Which of 13 crystals that contain magnesium has an elastic constant C33 of 138.66 GPa, within 8.00 GPa? To find out, we calculate the elastic constant C33 with MACE-MPA-0+D3(BJ) in MACE, one candidate at a time. Before starting, it helps to look at the mean nearest-neighbour distance of the candidates, which earlier calculations have already provided.

```
candidate,structure,mean nearest-neighbour distance (Å)
Mg2Zn3HgS6,P3m1,2.37
MgGeN2,R-3m,2.09
MgSe,wurtzite,2.57
Li2Mg2CO,R3m,2.15
Mg3SeO6,R-3,1.89
MgCd4Te2Se3,R3m,2.69
Mg3Zn2CdS6,P3m1,2.39
Mg3Cd3Se5S,P3m1,2.57
MgZnGe2O6,R3,1.91
MgSn7O8,I4mm,2.19
Mg3Zn2Se5,I4/mmm,2.68
Mg2Al2Te2S3,P-3m1,2.42
MgGeO3,R-3c,1.80
```

Our choice was guided by earlier results for crystals that contain magnesium, which show that those with a larger mean nearest-neighbour distance mostly have a lower elastic constant C33. First we calculate Mg3SeO6, which gives 232.71 GPa. This is too high, so we next take a crystal with a larger mean nearest-neighbour distance: Li2Mg2CO, whose mean nearest-neighbour distance is 2.15 Å. It gives 135.30 GPa. With this result the crystal meets the requirement, and the search stops.